The task is to find a biaxial strain in the (110) plane for TaNbN (P4/nmm). At that biaxial strain in the (110) plane, the density should be 12.58 g/cm³, within 0.03 g/cm³. Calculations with PBEsol in VASP 6.6.1 answer this. The settings at which a calculation may be performed are restricted to -2, -1, 0, +1 and +2 %.

A first calculation at 0 % gives 12.40 g/cm³.

So far the result was too low. It is known that stretching a crystal usually lowers its density. That pointed to −2 % as the next setting. The run gave 12.73 g/cm³.

A linear estimate puts the target near −1.1 %. The nearest setting available is −1 %. There the result is 12.56 g/cm³.

The target is met within the tolerance. That ends the search after three runs.